### Screening crystals of space group R3m for a chosen density

Among 16 crystals of space group R3m, we look for a density of 3.071 g/cm³ within 0.200 g/cm³. Candidates are run one after another, with PET-OMAD-S in UPET 0.3.1.

For all candidates, the mean atomic mass is known in advance:

```
candidate    mean atomic mass (u)
Li4GaIn3Se8                  67.1
ZnHg4Te4Se                  145.7
Zn5Te4Se                     91.6
In3BP4                       59.9
Al2GaInP4                    45.3
ZnGeN2                       41.5
Si7PbC8                      31.2
ZrHfPb2O6                    78.0
GaIn3Sb2As2                 100.9
Li4Ag2PbBi                   82.5
YAlN2                        36.0
LiAlS2                       24.5
ZnO                          40.7
Si4Ge                        37.0
CuAgPdSn                     99.1
AlIn4As3N2                   73.9
```

Earlier results show a trend for crystals of space group R3m. A higher mean atomic mass usually comes with a higher density. We choose candidates with this in mind.

For GaIn3Sb2As2, the first candidate, the density is 5.609 g/cm³. The value is above the target. We move to a lower mean atomic mass and try In3BP4 (59.9 u), which gives 4.553 g/cm³. Since the result is too high, the next candidate has a lower mean atomic mass: Si4Ge, at 37.0 u, giving 2.999 g/cm³. The result meets the target of 3.071 g/cm³, so this is our crystal.